Progress on a search of crystals that contain antimony by longitudinal speed of sound

We are looking for a crystal among 14 crystals that contain antimony whose longitudinal speed of sound is 4.793 km/s, to within 0.050 km/s. Each candidate is calculated with MACE-MPA-0 in MACE, one after the other. We start from the volume per atom of each candidate, which earlier calculations provide:

| candidate | structure | volume per atom (Å³) |
|---|---|---|
| Al8In2Sb4AsP5 | Cm | 25.168 |
| GaIn2Sb3 | Pm | 33.922 |
| BiSb6As | R3m | 31.924 |
| Al8Bi3Sb3P2 | P3m1 | 28.614 |
| In3Pd8Sb | P-6m2 | 17.355 |
| Ga7SbAs8 | Pm | 24.555 |
| Al2Ni6BiSb | Pmm2 | 15.189 |
| Al2In2Sb3As | Amm2 | 31.141 |
| ZnSiSbP | I2_12_12_1 | 23.499 |
| AlGa2In3Sb6 | P31m | 32.908 |
| YSc2Al2Sb5 | R3m | 25.709 |
| CaZn2SbAs | P3m1 | 23.875 |
| Al2B2Sb3P | Fmm2 | 21.245 |
| Sc2PdPtSb2 | P-4m2 | 21.567 |

A useful guide comes from earlier results for crystals that contain antimony: where the volume per atom is larger, the longitudinal speed of sound is mostly lower.

The search begins with Al8Bi3Sb3P2, with a longitudinal speed of sound of 4.247 km/s. Since the value is too low, we picked CaZn2SbAs, which has a smaller volume per atom of 23.875 Å³. The result is 3.865 km/s. Against the rule of thumb, CaZn2SbAs takes us further from the target. Clearly the volume per atom is not the only factor. Since the value is too low, we picked Al2Ni6BiSb, which has a smaller volume per atom of 15.189 Å³. The result is 4.771 km/s. This is within the tolerance, so this crystal is the one sought.